# Search over biaxial strain in the (0001) plane for a target strain normal to the plane in TaW2MoS8 (P-6m2)

At which biaxial strain in the (0001) plane does the strain normal to the plane of TaW2MoS8 (P-6m2) come to 0.17 %, within 0.03 %? We answer this with calculations using GFN1-xTB in tblite 0.8.0. We restrict the calculations to the settings -1, -0.5, +0.5 and +1 %, since the setup admits no others.

We begin with a run at +1 %. It gives -0.32 %.

The current value is too low. Since a crystal that is stretched in a plane usually gets thinner across it, the search moves to -0.5 %, which gives 0.16 %. The result meets the target of 0.17 % within the tolerance, so the search stops here.